### Effect of pressure on the lattice parameter c of VMo3SeS7 (Cm)

At which pressure does the lattice parameter c of VMo3SeS7 (Cm) reach 5.4595 Å, within 0.0070 Å? Calculations with PBE+D3(BJ) in the unnamed code answer this question. At present, runs can be set up at 0, 2, 4 and 6 GPa only.

With the first setting, 4 GPa, the value is 5.4183 Å. It is known that pressure usually shortens the lattice parameters. As the current value is too low, the next setting is 0 GPa, and it gives 5.4805 Å.

Drawing a straight line through the last two results puts the target near 1.4 GPa, so the next run is at 2 GPa. It gives 5.4479 Å. Neither 0 GPa nor 2 GPa comes within the tolerance, although their results enclose 5.4595 Å and no setting lies between them. Of the two, 2 GPa is closer, with 5.4479 Å. Interpolating linearly gives about 1.3 GPa as the point where 5.4595 Å would be reached.